For ZnCdSnO4 (Pmc2_1), we look for the pressure that brings the band gap to 0.794 eV, within 0.010 eV. Each run uses PBE in VASP 6.6.1. We can only run calculations at 0, 4, 8 and 16 GPa, so those are the settings we have to work with.

The first run, at 0 GPa, gives 0.536 eV. Starting at an end of the range, we get a value that is too low. That leaves one direction to search in. 8 GPa comes next and gives 0.791 eV. That falls inside the tolerance around the target, and we are done after two runs.